### Search among crystals of 5 elements for a target band gap

The aim was to find which of 11 crystals of 5 elements had a band gap of 3.87 eV, within 0.10 eV. The band gap was calculated with LDA in GPAW 26.7.0 for one candidate at a time. These calculations were performed on structures relaxed in advance with PBEsol. The mean atomic mass of each candidate was already known and is listed in the following table.

| candidate | structure | mean atomic mass (u) |
|---|---|---|
| Mg2Ag4Ge2Te5S3 | P1 | 84.97 |
| ScTaSiGeO8 | I-4m2 | 37.88 |
| AlGa2InAsP3 | Pm | 56.14 |
| ScZr3Hf4Si4Ge4 | Cm | 89.72 |
| Mg2Cd2HgSe4S | Pm | 82.20 |
| ZnBeGaCuS4 | I-4 | 41.99 |
| In12BiSb4AsP6 | Cm | 97.28 |
| Ge2BiSbTe2Se3 | Cm | 107.57 |
| K3NaTeSeO6 | P3 | 36.90 |
| YAl2Ga4InN8 | Pm | 40.54 |
| RbZnH2I3O | Cc | 68.70 |

Earlier work on crystals of 5 elements had shown a general tendency for a higher mean atomic mass to accompany a smaller band gap, and the search followed this tendency.

The first calculation, for AlGa2InAsP3, yielded 0.96 eV.

As the value fell short of the target, the next candidate was K3NaTeSeO6, whose mean atomic mass was lower at 36.90 u. The result was 3.83 eV.

This crystal satisfied the requirement of 3.87 eV, and the search closed after two runs.